### Adjusting pressure to reach a target mean nearest-neighbour distance in Zr2Ni (I4/mcm)

Calculations with PBEsol in Quantum ESPRESSO are used to find at which pressure the mean nearest-neighbour distance of Zr2Ni (I4/mcm) equals 2.6459 Å, within 0.0010 Å. Calculations are available only at 0, 1.5, 3 and 4.5 GPa.

Starting at 0 GPa, the result is 2.6745 Å. So far the value is too high. It is known that pressure usually brings the atoms closer together, and this points to 3 GPa as the next setting. The calculation there gives 2.6553 Å. Drawing a straight line through the last two results puts the target near 4.5 GPa. The run is made at 4.5 GPa, the nearest available setting, and gives 2.6460 Å. The target is reached within the tolerance, and the search finishes here.

The runs are listed here in the order in which they were made.

```
pressure (GPa)  mean nearest-neighbour distance (Å)
0                                            2.6745
3                                            2.6553
4.5                                          2.6460
```